Which biaxial strain in the (0001) plane gives Ta2Nb3N5 (P-6m2) a density of 10.426 g/cm³, within 0.020 g/cm³? Runs with PET-OMat-S in UPET settle this. The available settings are -0.8, 0, +0.8 and +1.6 %. Runs cannot be performed anywhere else.

The first run, at 0 %, gives 10.688 g/cm³. The value so far is too high. Since stretching a crystal usually lowers its density, the next setting to try is +0.8 %, which gives 10.552 g/cm³. Linearly, the target would lie at about +1.54 %. The closest setting available is +1.6 %. It gives 10.419 g/cm³. That lies within the tolerance, and the search is complete after three runs.